MgZnO2 (Pmc2_1): finding the right strain along [100] under uniaxial stress for a target minimum optical phonon frequency

Take MgZnO2 (Pmc2_1). Which strain along [100] under uniaxial stress gives it a minimum optical phonon frequency of 91.44 cm⁻¹, to within 0.40 cm⁻¹? We'll find out by running PBEsol in the unnamed plane-wave code. The choices are -2, -1, 0, +1 and +2 %. Those are the only settings we can run.

Start with 0 %. It comes out at 95.59 cm⁻¹. The value is too high. To see which way it moves, we need a second run. At +1 % it's 97.62 cm⁻¹. The straight line through the last two results reaches the target near −2.0 %. So next is −2 %, the closest we have. That gives 91.41 cm⁻¹. That is within the tolerance. We stop here.